**Crystals that contain rubidium screened for a given electronic permittivity**

An electronic permittivity of 2.57, within 0.10, is looked for among 13 crystals that contain rubidium. Candidates are calculated singly with PBE in VASP. From earlier calculations, the following values of band gap are available for the candidates:

```
candidate            band gap (eV)
Rb2PdCl6 (Fm-3m)              1.29
Rb3NaH4 (Pm-3m)               1.53
RbAuSe (Cmcm)                 1.72
RbBr (rock salt)              4.18
Rb2IBr (P4/mmm)               3.26
CsRb3I2Br2 (I4/mmm)           3.83
CsRb3H2Br2 (I4/mmm)           2.78
Rb2TiF6 (P-3m1)               4.84
CsRbCl2O6 (R3m)               5.42
Rb3NbO8 (I-42m)               2.83
Rb4PdPtC4 (C2/m)              1.31
RbAlF4 (P4/mbm)               6.92
RbAu (CsCl type)              0.41
```

For crystals that contain rubidium, earlier results indicate that the electronic permittivity is mostly lower when the band gap is larger. This trend was applied when selecting candidates.

First, RbAlF4 is tried, giving 2.04. With the result below the target, CsRbCl2O6 is calculated next, as its band gap of 5.42 eV is smaller. This yields 2.31. Following a straight line through the last two results, a band gap of about 3.98 eV should fit. CsRb3I2Br2, with 3.83 eV, is the nearest remaining and gives 2.58. The search is complete at this point. The crystal sought is this one, found after three runs.